# Identification of a crystal with a target effective electron mass among crystals of three elements

Which of the 9 crystals of three elements has an effective electron mass of 2.12 mₑ? A result within 0.06 mₑ is accepted, and the effective electron mass is obtained for each candidate separately from LDA+U calculations in SIESTA 5.4.2. All structures used here had been relaxed beforehand, with PBE.

The following values of the band gap are available from earlier calculations.

```
candidate	structure	band gap (eV)
ZrTi3O8	C222	2.494
ZrHf3O8	C222	4.003
SrTiO3	P4mm	2.047
CrCdF4	I4/mcm	1.126
ZrHf3O8	P1	3.647
Hf3TiO8	C222	3.164
BiAsO4	Cmcm	1.729
TiSiO4	F-43m	4.172
TiC2O6	C222	2.779
```

For crystals of three elements, earlier results indicate that the effective electron mass is mostly larger where the band gap is larger. This trend is used in choosing the next candidate.

A first calculation is made for BiAsO4, giving 0.48 mₑ. This is too low, so a crystal with a larger band gap is taken next: TiC2O6, whose band gap is 2.779 eV. It gives 2.09 mₑ. This crystal is therefore the one sought, and the search is ended.